## Screening crystals of space group R-3c for a set mean nearest-neighbour distance

Which of 12 crystals of space group R-3c has a mean nearest-neighbour distance of 1.94 Å, within 0.03 Å? We calculate the mean nearest-neighbour distance with SevenNet-l3i5 in SevenNet, one candidate at a time. For every candidate, the mean atomic mass is known in advance and listed below.

| candidate | mean atomic mass (u) |
|---|---|
| MgCO3 | 16.86 |
| TeO3 | 43.90 |
| GaBO3 | 25.71 |
| LiTaO3 | 47.18 |
| LaAgO3 | 58.96 |
| KBiO3 | 59.21 |
| LiZn3SbO6 | 38.26 |
| AlGaO3 | 28.94 |
| GaF3 | 31.68 |
| YAlO3 | 32.78 |
| Y2O3 | 45.16 |
| Sr3LiTaO6 | 49.70 |

For crystals of space group R-3c, earlier results point to a simple trend: the mean atomic mass and the mean nearest-neighbour distance tend to rise together, so a higher mean atomic mass mostly means a larger mean nearest-neighbour distance. That trend guides our choice.

1. First up is KBiO3. Its mean nearest-neighbour distance is 2.27 Å.
2. That is too high, so next we take a crystal with a lower mean atomic mass: TeO3, whose mean atomic mass is 43.90 u. It gives 1.95 Å.

After two runs, we have our answer: TeO3, with 1.95 Å.